The aim is to set the biaxial strain in the (001) plane so that BiSbTe3 (Pmc2_1) reaches a band gap of 0.72 eV, to within 0.01 eV. Calculations with HSE06@PBE in GPAW are used for this. The geometries come from an earlier relaxation with PBE+D3(BJ). Runs are only possible at -0.8, 0, +0.8 and +1.6 %.

A first calculation at 0 % gives 0.70 eV.

That is too low. A second point is needed to see the trend. At -0.8 % the value is 0.61 eV.

This is worse, not better. So we switch to the other side, at +1.6 %. There the value is 0.75 eV.

Fit a straight line to the last two points. It meets the target at about +1.09 %. So the next run is at +0.8 %, the nearest setting, and gives 0.72 eV.

The result falls within the tolerance. No further runs are needed.